For 11 crystals that contain silicon, the minimum direct gap is computed one by one with PBE0@PBE using GPAW, until a value of 2.4 eV within 0.3 eV is found. All crystal structures had first been relaxed with PBE before the values were calculated.

Known values of the mean atomic mass are given for all candidates in the following table.

```
candidate      structure  mean atomic mass (u)
Si5GeN8              I-4                 23.22
ZrSi5N8              I-4                 24.55
SiSn3O8             C2/m                 42.68
ZrSi3O8             Fmm2                 25.29
Hf2SiGeO8           Cmm2                 48.81
SiSn                C2/c                 73.40
SiO2                Ima2                 20.03
ZrSi5N8               Pm                 24.55
Si5PbC6             P3m1                 34.97
Cs2SiF6            Fm-3m                 45.32
K4Na4SiGe3As8         C2                 54.69
```

In earlier results for crystals that contain silicon, the mean atomic mass and the minimum direct gap mostly change in opposite directions: a higher mean atomic mass is accompanied by a smaller minimum direct gap. The choice of candidates follows this trend.

The search is begun with ZrSi5N8 (I-4), for which 5.3 eV is obtained.

Since the result is too high, a higher mean atomic mass is required. The candidate SiSn3O8 (42.68 u) gives 3.5 eV.

A straight line through the last two results puts the target at a mean atomic mass of about 53.76 u. Of the remaining candidates, K4Na4SiGe3As8 comes nearest (54.69 u) and gives 2.1 eV.

The target, 2.4 eV, is met by this crystal, which is therefore the one sought.